### A target minimum direct gap among sheets that contain germanium

Which of 13 sheets that contain germanium has a minimum direct gap of 2.143 eV, within 0.080 eV? We calculate minimum direct gap for one candidate at a time, at the LDA level with CP2K.

From earlier calculations, the mean nearest-neighbour distance of every candidate is already known and is given in the following table.

```
candidate                    form  mean nearest-neighbour distance (Å)
GeO                  single layer                                 2.05
Ge2Sb2S5             single layer                                 2.64
Ge2Sb2Se5                2 layers                                 2.76
GeIBr       turned 180°, I over I                                 2.85
GeSb2Te3S                2 layers                                 2.86
GeBi2Te4                 2 layers                                 3.00
InGeSbTe4            single layer                                 2.92
ScGe2SbSe5           single layer                                 2.71
ScGeSbTe4            single layer                                 2.89
GeSn3Se8             single layer                                 2.61
GeSn2S6              single layer                                 2.44
GeAsSe                   2 layers                                 2.37
GeBiSbS4             single layer                                 2.67
```

For sheets that contain germanium, earlier results show that a larger mean nearest-neighbour distance mostly goes with a smaller minimum direct gap. This trend guides the choice of the next candidate.

The calculation for InGeSbTe4 comes first and returns 0.689 eV.

Next is GeSn2S6, whose mean nearest-neighbour distance of 2.44 Å is smaller. Its result is 1.497 eV.

The linear estimate for mean nearest-neighbour distance is about 2.06 Å. Of the remaining candidates, GeO (2.05 Å) is nearest and returns 2.130 eV.

This identifies the crystal sought, which concludes the search.